### Choosing among crystals of space group P2/m by shear modulus

The task is to find, among 15 crystals of space group P2/m, a crystal whose shear modulus is 38.5 GPa. A deviation of 4.0 GPa is allowed. The calculations use PET-OMAD-S in UPET, one crystal after another. Start with what is known. Earlier calculations give the following formation energies for the candidates.

\begin{tabular}{lr}
\hline
candidate & formation energy (eV/atom) \\
\hline
Mg2ZnGe3S6 & -0.7173 \\
Ag3RhSn4 & -0.1112 \\
TaWMo2 & -0.0692 \\
Hf4Si3Ge & -0.5365 \\
Ti2SiGe & -0.5788 \\
GePb3 & 0.1154 \\
ReW6Mo & 0.0173 \\
Sc4Ga3InN8 & -1.0179 \\
Hf3CN2 & -1.6919 \\
Li2ScTaTe4 & -0.8082 \\
Cu3AuGe4 & 0.0354 \\
InAgPBr & -0.1815 \\
YGa5N6 & -0.4005 \\
Al6Cu2Ag & 0.0490 \\
Ta5Nb & -0.0006 \\
\hline
\end{tabular}

What do earlier results tell us? For crystals of space group P2/m, the shear modulus is mostly lower when the formation energy is higher. We pick candidates with this in mind.

We start with Mg2ZnGe3S6. The result is 43.9 GPa. The value exceeds the target. Next is Ti2SiGe, with a higher formation energy, namely −0.5788 eV/atom. The calculation gives 40.0 GPa. So this is the crystal we wanted. The search took two runs.